Which of 12 crystals of space group R3m has a lattice parameter a of 3.99 Å, within 0.06 Å? Calculations in VASP with SG4 answer this, one candidate after another. We know the mean atomic mass of each candidate in advance. The table shows these values.

| candidate | mean atomic mass (u) |
|---|---|
| Al2SbAs | 62.66 |
| Ga3AlAs4 | 66.98 |
| Ga2In5As7 | 88.43 |
| Ga2In5Sb7 | 111.85 |
| AlGaAsP | 50.65 |
| V2GeC | 46.63 |
| AlTlAsP | 84.31 |
| AlInAsP | 61.92 |
| Ga3AlN4 | 36.52 |
| GaHgSbSe | 117.76 |
| MgCd4Te5 | 111.19 |
| In2SbAs | 106.58 |

Within crystals of space group R3m, crystals with a higher mean atomic mass mostly show a larger lattice parameter a. This comes from earlier results. It guides which candidate we try. The search begins with V2GeC, which gives 2.94 Å. This result is too low. A crystal with a higher mean atomic mass is tried next. That is In2SbAs, with a mean atomic mass of 106.58 u. It gives 4.45 Å. By a straight line through the last two results, the target lies near a mean atomic mass of 88.32 u. We take Ga2In5As7, whose mean atomic mass of 88.43 u is closest among those left. It gives 4.22 Å. A linear estimate from the last two results points to a mean atomic mass of about 70.28 u. The closest remaining candidate is Ga3AlAs4, with 66.98 u. Its result is 4.00 Å. The value meets the target of 3.99 Å. The search ends with this crystal.